Among 9 films that contain phosphorus, one is to be found whose minimum direct gap equals 1.685 eV within a tolerance of 0.030 eV. The candidates are calculated one after another, with r2SCAN in GPAW. The mean nearest-neighbour distance of each candidate is known from earlier calculations and is listed in the table below.

```
candidate       crystal structure                    film  mean nearest-neighbour distance (Å)
AlP(110)              zinc blende                   7.8 Å                                 2.33
Al2SbP(11-20)                 R3m                   8.3 Å                                 2.42
Al2PN(11-20)                 P3m1                   5.2 Å                                 1.96
AlGeP(11-20)                 P3m1                   3.9 Å                                 2.31
BP(110)               zinc blende                  20.8 Å                                 1.95
SrCaPCl(110)               P4/mmm                  15.2 Å                                 2.88
B6P(0001)                    R-3m                   7.9 Å                                 1.73
Al7As5P2(110)                   –  14 Å, P at the surface                                 2.41
AlTlAsP(11-20)               P3m1                   8.2 Å                                 2.44
```

Earlier results for films that contain phosphorus show that those with a larger mean nearest-neighbour distance mostly have a smaller minimum direct gap. This is used to guide the choice of the next candidate.

SrCaPCl(110) is calculated first. The result is 0.960 eV. As the result is too low, AlP(110) is taken next, its mean nearest-neighbour distance of 2.33 Å being smaller. The calculation gives 2.136 eV. A straight line through the last two results puts the target at a mean nearest-neighbour distance of about 2.54 Å. Of the remaining candidates, AlTlAsP(11-20) comes nearest (2.44 Å), and it gives 1.312 eV. From a linear estimate based on the last two results, the target should be met at a mean nearest-neighbour distance near 2.39 Å. The closest candidate left is Al7As5P2(110), with 2.41 Å, for which 1.672 eV is obtained. The crystal sought has thus been found, after four runs.